We look for the share of Hg replaced by Cd that brings the Debye temperature of HgTe (zinc blende) to 109.6 K, allowing a deviation of 1.0 K. The runs are PET-MAD-S 1.6 calculations carried out in UPET. Here the available settings are 0, 25, 50, 75 and 100 %, and results exist for no others.

Starting at 25 %, the result is 114.8 K. The value is above the target, but one run alone does not show the direction, so we try 75 % next and obtain 124.4 K. This moved away from the target, so we turn round and try 0 %, on the other side, obtaining 110.0 K. With this result inside the tolerance, the search is finished.

The table below lists every run described above, in the order in which it was carried out.

| share replaced (%) | elastic Debye temperature (K) |
|---|---|
| 25 | 114.8 |
| 75 | 124.4 |
| 0 | 110.0 |